Calculations with PBE in Quantum ESPRESSO were used to find at which share of Ga replaced by Al the lattice parameter c of Ga3InO6 (R3) came to 13.46 Å, within 0.01 Å. No runs were possible at settings other than 0, 33.3, 66.7 and 100 %.

The first calculation was done at 0 % and gave 13.87 Å. Starting from an extreme setting gave a value that was too high. With every remaining setting on one side, 33.3 % was tried next, and the result was 13.75 Å. Continuing the same way, the next run was made at 100 %, giving 13.46 Å. Since this lay within the tolerance, the search was complete.

All runs described above are listed below in the order in which they were carried out.

| share replaced (%) | c (Å) |
|---|---|
| 0 | 13.87 |
| 33.3 | 13.75 |
| 100 | 13.46 |